Which of 12 films with (001) faces has an ionisation energy of 6.02 eV, within 0.08 eV? Calculations with PBEsol in Quantum ESPRESSO 7.5, one candidate at a time, can find out.

As a starting point, here is the band gap of each candidate from earlier calculations.

| candidate | crystal structure | film | band gap (eV) |
|---|---|---|---|
| CaTiO3(001) | Pnma | 5.3 Å | 3.10 |
| BeO(001) | P4_2/mnm | 5.4 Å | 5.37 |
| TaAlO4(001) | C2/m | 12.3 Å | 3.88 |
| AlPO4(001) | P2_1 | 13.4 Å | 4.68 |
| ZnO(001) | rock salt | 6.4 Å | 0.77 |
| LaNbO4(001) | I4_1/a | 5.7 Å | 4.20 |
| WPbO4(001) | I4_1/a | 14.9 Å | 3.05 |
| GeO2(001) | rutile | 4.3 Å | 0.69 |
| SrMgO2(001) | Pnma | 10.8 Å | 2.90 |
| Ge(001) | diamond | 8.5 Å, H-capped | 1.22 |
| Al4SiO8(001) | C2/m | 14.8 Å | 2.62 |
| HfTiO4(001) | C2/m | 14.5 Å | 2.96 |

Previous results offer a hint for films with (001) faces: where the band gap is larger, the ionisation energy is mostly higher too.

The first candidate is Ge(001), and its ionisation energy comes out as 4.78 eV. Below the target, then. Next in line is CaTiO3(001), chosen for its larger band gap of 3.10 eV, and it gives 6.07 eV. This crystal fits, and the search ends here.